This search looks for the biaxial strain in the (001) plane at which PdRuGe (P4/nmm) reaches a density of 9.84 g/cm³, within 0.02 g/cm³. I ran the calculations with PET-OMat-S in UPET 0.3.1. Only the settings -1.5, 0, +1.5 and +3 % are open to me for calculations.

The first run, at 0 %, gave 9.97 g/cm³. The last value was too high. Because stretching a crystal usually lowers its density, I chose +1.5 % for the next run, and it gave 9.85 g/cm³. At +1.5 % I obtained 9.85 g/cm³, which meets the target. In total I needed two runs.